We search for the share of Ti replaced by Nb that sets the lattice parameter c of TiSiGe (F222) to 8.7135 Å within 0.0020 Å. Each run uses PBE in Quantum ESPRESSO. Calculations are available only at 0, 8.33, 12.5 and 25 %.

Our first run uses 0 % and returns 8.6972 Å. The first run used a setting at one end of the range and gave a value that is too low. Only settings on one side remain. The next run therefore uses 12.5 %, which gives 8.7224 Å. We draw a straight line through the last two results. It reaches the target at about 8.1 %. At 8.33 %, the nearest option, we obtain 8.7129 Å. This agrees with the target within the tolerance, and the search ends.